Finding a given transverse speed of sound among crystals of space group P-3m1

Goal: a transverse speed of sound of 2.7 km/s, within 0.2 km/s, among 10 crystals of space group P-3m1. Method PBE, program VASP 6.6.1, one crystal per run. Earlier calculations give the following volume per atom for the candidates.

```
candidate  volume per atom (Å³)
Sc2AlN3                   10.51
Mg3As2                    21.60
ZnPtSn2                   21.82
CsAu3O2                   28.93
CsAu3Se2                  34.62
HfTi2N3                   10.34
CsTlBr2                   44.30
Sc2InN3                   12.03
Sc2GaN3                   10.94
Cd3TeSe2                  25.32
```

Previous results for crystals of space group P-3m1: larger volume per atom, mostly lower transverse speed of sound. Used to order the candidates.

Start with Sc2InN3: 4.5 km/s. Too high, so the search moves to a larger volume per atom. ZnPtSn2, with 21.82 Å³, gives 1.5 km/s. A line through the last two points gives volume per atom near 17.90 Å³. Mg3As2, at 21.60 Å³, is nearest. Result 2.6 km/s. This is the crystal sought. Search closed.